Which of the 12 crystals that contain tungsten has an elastic constant C12 of 33.6 GPa, to within 1.0 GPa? The elastic constant C12 is calculated for one candidate at a time with optB88-vdW in CP2K. Values of formation energy from earlier calculations are available for all candidates:

\begin{tabular}{lr}
\hline
candidate & formation energy (eV/atom) \\
\hline
NbWSe2S2 (P3m1) & -0.9358 \\
WMoSe4 (P-6m2) & -0.5931 \\
WTeS (P6\_3mc) & -0.4407 \\
WMoSe2S2 (P3m1) & -0.8403 \\
ReWSe2S2 (P-6m2) & -0.5368 \\
La2WS6 (R-3) & -1.5787 \\
WMoTe2Se2 (P-6m2) & -0.3331 \\
NbWMo2S8 (P-6m2) & -1.1452 \\
WMo3Te8 (P-6m2) & -0.1245 \\
NbWTe2Se2 (P3m1) & -0.4140 \\
WSnSe2S2 (P3m1) & -0.3386 \\
ZrWTe2S2 (P-6m2) & -0.6932 \\
\hline
\end{tabular}

The search draws on a trend seen in earlier results for crystals that contain tungsten, where a higher formation energy mostly comes with a lower elastic constant C12.

For the first candidate, ZrWTe2S2, the result is 72.4 GPa. As the value exceeds the target, a crystal with a higher formation energy is chosen next. This is WMoTe2Se2, at -0.3331 eV/atom, and the result is 36.0 GPa. Since the value is too high, WMo3Te8 is tried next because of its higher formation energy of -0.1245 eV/atom. Its result is 33.4 GPa. As this falls within the tolerance, the search ends with this crystal after three runs.